The question is which pressure gives ScGaSi2O7 (C2) a lattice parameter c of 4.542 Å, allowing a deviation of 0.007 Å. I answer it with UPET, at the PET-OMAD-S level. Calculations can be done at 0, 5, 10 and 15 GPa and at no other settings.

The run at 15 GPa comes first and gives 4.524 Å. I next try 10 GPa, because the current value is too low and pressure usually shortens the lattice parameters. The run gives 4.561 Å. I end the search without a match. Between 10 GPa and 15 GPa, two neighbouring settings, the result passes 4.542 Å, yet both fall outside the tolerance. Of the two, 15 GPa comes closest with 4.524 Å. Interpolating linearly, I place the target at about 12.6 GPa.